Calculations with PBEsol in GPAW 26.7.0 determine at which biaxial strain in the (0001) plane the density of HfN (NiAs type) comes to 13.748 g/cm³ within 0.020 g/cm³. The available settings are limited to -1, -0.5, 0, +0.5 and +1 %.

We start at 0 % and obtain 13.946 g/cm³. The current value is too high. Since stretching a crystal usually lowers its density, the next run uses +1 % and gives 13.734 g/cm³. This lies within the tolerance of the target, and the search ends here. Interpolating between the runs, we estimate that exactly 13.748 g/cm³ is reached at about +0.934 %.